Among 13 crystals of three elements, we search for one with a maximum zone-centre phonon frequency without LO shift of 740.47 cm⁻¹ within 20.00 cm⁻¹. Candidates are computed one by one using vdW-DF-cx in SIESTA. From earlier calculations, the volume per atom of every candidate is already known and is given in the following table.

| candidate | structure | volume per atom (Å³) |
|---|---|---|
| HfSiC2 | P-4m2 | 13.1 |
| In2SbP | P-4m2 | 30.7 |
| MgCuO2 | P4/mmm | 10.2 |
| InSnTe2 | P4/mmm | 31.4 |
| Zn2BrN | P3m1 | 17.7 |
| HfNiGe | half-Heusler | 16.4 |
| KHgCl3 | cubic perovskite | 28.2 |
| LiCdBi | half-Heusler | 26.4 |
| HfTa3C4 | Pm-3m | 11.3 |
| SiPbAs2 | I-42d | 25.0 |
| Pb2PH | P3m1 | 23.6 |
| ZnGeN2 | P3m1 | 11.8 |
| AlIn2P3 | P-3m1 | 19.6 |

Within crystals of three elements, previous results link a larger volume per atom mostly to a lower maximum zone-centre phonon frequency without LO shift. The next candidate is chosen with this in mind. The calculation for Pb2PH comes first and returns 466.01 cm⁻¹. Next is HfSiC2, whose volume per atom of 13.1 Å³ is smaller. Its result is 755.65 cm⁻¹. The result matches the target of 740.47 cm⁻¹, so this crystal is the one sought.